On the pressure required for a given lattice parameter b of MgZn2O3 (Imm2)

I searched for the pressure that gives MgZn2O3 (Imm2) a lattice parameter b of 9.69 Å, accepting a deviation of 0.02 Å. All runs used PBE with VASP 6.6.1. Please keep in mind that only 0, 5, 10, 15 and 20 GPa can be computed. Intermediate settings are not accessible.

At 0 GPa, the calculation gives 9.80 Å. At this point the result is too high. It is known that pressure usually shortens the lattice parameters, so the search moves to 5 GPa. This gives 9.68 Å. The target is met at 5 GPa, where the calculation gives 9.68 Å. In total, two runs were made.